**Finding the pressure that gives Al2O3 (C2/m) a chosen minimum direct gap**

At which pressure does the minimum direct gap of Al2O3 (C2/m) reach 6.699 eV, within 0.020 eV? We answer this with calculations using mBJ in VASP. Before these calculations, all structures were relaxed with PBEsol. Only a fixed set of settings is available. These are 0, 2.5, 5, 7.5 and 10 GPa.

We begin with 5 GPa. This gives 6.928 eV. The result is above the target. We do not yet know the direction. A second run at 0 GPa gives 6.687 eV. This result matches 6.699 eV within the tolerance. So the search is complete.